Here is a search problem. Which of these 8 crystals that contain selenium has a minimum direct gap of 1.028 eV to within 0.020 eV? We answer it with Quantum ESPRESSO 7.5 at the rev-vdW-DF2 level, one candidate after another. From earlier calculations we already know the mean nearest-neighbour distance of every candidate:

| candidate | structure | mean nearest-neighbour distance (Å) |
|---|---|---|
| MoTeSe | P-3m1 | 2.6072 |
| Zr2Sn3Se5S5 | P3m1 | 2.6398 |
| W3MoSe8 | P-6m2 | 2.5421 |
| WSe2 | P6_3/mmc | 2.5437 |
| ZrHfSeS3 | P3m1 | 2.5755 |
| ZnSnSe2 | R3m | 2.5617 |
| PbSe | P6_3/mmc | 2.9798 |
| W2Te3Se | P-6m2 | 2.6738 |

To choose the next candidate, we use a trend from earlier results for crystals that contain selenium: where the mean nearest-neighbour distance is larger, the minimum direct gap is mostly smaller. First up is Zr2Sn3Se5S5, with a result of 0.965 eV. Being below the target, the result points to a smaller mean nearest-neighbour distance. For ZrHfSeS3 (mean nearest-neighbour distance 2.5755 Å), the calculation gave 1.016 eV. So this crystal is the one we were looking for.